Biaxial strain in the (001) plane required for a target volume per atom in TiS3 (P2_1/m)

For TiS3 (P2_1/m), the biaxial strain in the (001) plane giving a volume per atom of 17.72 Å³, within 0.02 Å³, was sought. The runs used CHGNet 0.3.0+D3(BJ) in the chgnet package. Runs were available for -1.5, -1, -0.5 and 0 %, and only for these.

The search began at -1.5 %, which gave 17.34 Å³. The value so far was too low. Because stretching a crystal usually gives it more volume, the next run used -1 %, which gave 17.46 Å³.

A straight line through the last two runs reached the target at about +0.08 %. The nearest available setting was 0 %, which gave 17.71 Å³. The result lay within the tolerance of the target, so no further runs were made.